## Screening crystals of space group I4/mcm for a target formation energy

Which of 9 crystals of space group I4/mcm has a formation energy of −2.230 eV/atom, to within 0.050 eV/atom? To answer this, candidates are calculated one after another with SevenNet-0+D3(BJ), using SevenNet.

Earlier calculations give the following values of the mean nearest-neighbour distance for the candidates.

| candidate | mean nearest-neighbour distance (Å) |
|---|---|
| LaAlO3 | 2.03 |
| ScAlO3 | 1.92 |
| SrHfO3 | 2.18 |
| AlBiO3 | 2.01 |
| LaLuO3 | 2.21 |
| SrTiO3 | 2.10 |
| LuAlO3 | 1.94 |
| AlInO3 | 1.95 |
| SrZrO3 | 2.21 |

Among crystals of space group I4/mcm, earlier results indicate that a larger mean nearest-neighbour distance mostly goes with a lower formation energy. The selection of candidates is guided accordingly.

The search started from SrZrO3, for which the calculated formation energy is −3.352 eV/atom. As the value is too low, the search moved to a smaller mean nearest-neighbour distance, taking AlInO3 (1.95 Å). The outcome was −2.218 eV/atom. This crystal is therefore the one sought, and the search is concluded after two runs.